Finding the biaxial strain in the (0001) plane that gives MgZnSeS (P3m1) a chosen minimum direct gap

We want the biaxial strain in the (0001) plane at which MgZnSeS (P3m1) has a minimum direct gap of 1.76 eV. A deviation of up to 0.01 eV is acceptable. The calculations use revPBE in FLEUR. Structure relaxation was done separately, with PBE. Runs are available only at 0, +1, +2 and +3 %.

The search starts at +3 %, which gives 1.65 eV.

The search starts at the edge of the range of settings. That first value is already too low. So every remaining candidate lies on one side. Next comes +1 %. The result is 1.77 eV.

This meets the target within the tolerance. The search took two runs.

An interpolation between runs places exactly 1.76 eV at about +1.17 %.